We determine, with PBEsol calculations in the unnamed code, the share of Hf replaced by Zr that brings the band gap of Hf3Si3N8 (R3) to 2.506 eV within 0.010 eV. Calculations are available only at 0, 33.3, 66.7 and 100 %.

We start at 33.3 %, which gives 2.597 eV. Being above the target, this result alone does not show which way to move. A run at 66.7 % gives 2.504 eV.

With this result inside the tolerance, the search is complete after two runs. Exactly 2.506 eV would require about 66.0 %, as interpolation between the runs shows.